### A target ionisation energy among films that contain silicon

Which of 10 films that contain silicon has an ionisation energy of 8.4 eV, within 0.1 eV? We calculate the ionisation energy candidate by candidate with PBEsol in VASP 6.6.1. Earlier calculations give the mean nearest-neighbour distance for every candidate, as the following table shows.

```
candidate      crystal structure                   film  mean nearest-neighbour distance (Å)
Si2CSO(010)                   Cc                  6.2 Å                                 1.78
SiGeO4(010)               Pmn2_1                  8.7 Å                                 1.79
ZnSiCS(11-20)                  –  8 Å, S at the surface                                 1.97
SnSiO4(010)             P2_12_12                  7.4 Å                                 1.75
SiO2(0001)                P3_221                  9.1 Å                                 1.59
HfSiO4(010)                 Cmmm                  9.8 Å                                 1.85
Si2N2O(010)               Cmc2_1                  8.3 Å                                 1.65
Si4GeC(010)                   Cm                  3.6 Å                                 1.98
Si2GeC(100)               Pmn2_1                  6.8 Å                                 1.98
MgSiO3(100)                 C2/m                 18.5 Å                                 1.71
```

Among films that contain silicon, a larger mean nearest-neighbour distance has mostly gone together with a lower ionisation energy in earlier results, and the search makes use of this.

We begin with SnSiO4(010) and find 7.1 eV. The result lies below the target. We move to a smaller mean nearest-neighbour distance and choose SiO2(0001) (1.59 Å), which yields 8.4 eV. That is within the tolerance, so the search has found its crystal.